Among 8 platinum vacancies, one with a defect formation energy of 2.06 eV, within 0.07 eV, is sought. Calculations use LDA in VASP 6.6.1, for one candidate at a time.

For each candidate, the outward shift of the neighbours is known from earlier work. The table collects these results.

| candidate | crystal structure | defect | mean outward shift of neighbours (Å) |
|---|---|---|---|
| YCu4Pt | F-43m | Pt vacancy, cell of 23 atoms | 0.02 |
| ZrPtSi2 | Pmma | Pt vacancy, cell of 31 atoms | -0.01 |
| La2Pd3Pt3 | P-4m2 | Pt vacancy (next to 4 La, 4 Pd and 4 Pt), cell of 31 atoms | -0.01 |
| PtIr | R-3m | Pt vacancy, cell of 31 atoms | -0.06 |
| SrPt2 | cubic Laves | Pt vacancy, cell of 23 atoms | 0.03 |
| VPt2Si3 | Pmc2_1 | Pt vacancy (next to 2 Pt, 5 Si and 3 V), cell of 23 atoms | -0.06 |
| PtBi | NiAs type | Pt vacancy, cell of 31 atoms | -0.05 |
| NiPtF6 | R-3 | Pt vacancy, cell of 31 atoms | 0.14 |

The choice follows a trend seen in earlier results for platinum vacancies. Those with a larger outward shift of the neighbours mostly have a higher defect formation energy.

The search begins with the Pt vacancy in PtBi, which gives a defect formation energy of 0.66 eV. The result is too low. We turn to a larger outward shift of the neighbours and choose the Pt vacancy in SrPt2 (0.03 Å). It yields 2.27 eV. A linear estimate from the last two results points to an outward shift of the neighbours near 0.02 Å. The closest remaining candidate is the Pt vacancy in YCu4Pt (0.02 Å). Its result is 2.62 eV. For the Pt vacancy in YCu4Pt, the value moved away from the target, contrary to the rule of thumb. The outward shift of the neighbours alone does not decide the result. We continue. Since the result is too high, the Pt vacancy in ZrPtSi2 comes next. Its outward shift of the neighbours of -0.01 Å is smaller. The calculation gives 2.08 eV. This crystal meets the target of 2.06 eV. No more candidates need testing.